Calculations with PBEsol in VASP are used to find the biaxial strain in the (0001) plane at which the band gap of MgS (wurtzite) comes to 3.401 eV, allowing a deviation of 0.020 eV. It should be understood that results can be obtained solely at -1.6, -0.8, 0, +0.8 and +1.6 %.

A first calculation at 0 % yields 3.314 eV. Being too low, this value calls for a second run, since the direction of change cannot be inferred from one result. At -0.8 % the value is 3.411 eV. This result agrees with the target of 3.401 eV within the tolerance, and the search ends after two runs. An interpolation between the runs places the exact value of 3.401 eV at approximately -0.718 %.